Target: effective electron mass = 0.21 mₑ ± 0.03 mₑ. Candidates: 15 crystals of space group Pm. Method: r2SCAN in GPAW, one candidate per run. The geometries were taken from a prior relaxation with PBEsol. For each candidate, the band gap is available from earlier calculations. The values are these:

```
candidate	band gap (eV)
Al2GaBN4	4.3
AlGa7SbAs5P2	0.7
Al4GaIn5As6P4	1.1
GeSnS2	0.5
Ga5In3P8	1.5
Al2GaInSb2As2	0.5
AlGa2InP4	1.6
Al2GaIn2As3P2	1.3
Cd4SeS3	1.4
Sc2GaBN4	2.3
AlGa3SbAs2P	0.8
ZnCd3Te2Se2	0.9
YBiH2O4	3.1
Y2GaBN4	2.2
AlGa7Sb2As5P	0.5
```

For crystals of space group Pm, earlier results indicate that the effective electron mass is mostly larger where the band gap is larger. The search uses this as a guide.

1. Starting with Al2GaInSb2As2, the calculated effective electron mass is 0.08 mₑ.
2. Too low. Next: Al4GaIn5As6P4, with a larger band gap (1.1 eV). Result: 0.10 mₑ.
3. Since the value lies below the target, Ga5In3P8 is chosen for its larger band gap of 1.5 eV. It yields 0.17 mₑ.
4. A linear estimate gives about 1.7 eV for the band gap required. Among the candidates not yet calculated, AlGa2InP4 is closest at 1.6 eV. Its result is 0.19 mₑ.

With this result the crystal matches the target of 0.21 mₑ within the tolerance, and the search stops.